**Searching among crystals that contain palladium for a chosen formation energy**

Here, 10 crystals that contain palladium are candidates for a formation energy of −0.774 eV/atom, with a tolerance of 0.030 eV/atom. Their formation energies are calculated singly with SCAN+rVV10, run in VASP 6.6.1, until one fits. Each candidate's mean nearest-neighbour distance is known from earlier work of this kind and is shown in the following table.

| candidate | structure | mean nearest-neighbour distance (Å) |
|---|---|---|
| FeNiPd2 | P2/m | 2.597 |
| AgPd2Sn | P4/mmm | 2.791 |
| TiPdSi | P-62m | 2.490 |
| NiAuPdSn | P3m1 | 2.507 |
| PdO2 | CdI2 type | 2.008 |
| AuPd2Sn | P4/mmm | 2.798 |
| PdRh2 | Immm | 2.672 |
| PdSnS | Pca2_1 | 2.496 |
| GaPd5P | P4/mmm | 2.497 |
| Pd2Si | P-62m | 2.444 |

Among crystals that contain palladium, previous calculations indicate that a larger mean nearest-neighbour distance usually goes with a higher formation energy. This trend informs which candidate to examine next. Calculated first, PdSnS has a formation energy of −0.616 eV/atom. Since the value is too high, the next candidate should have a smaller mean nearest-neighbour distance. Pd2Si, with 2.444 Å, gives −0.771 eV/atom. This crystal fulfils the requirement, and no further candidates need to be examined.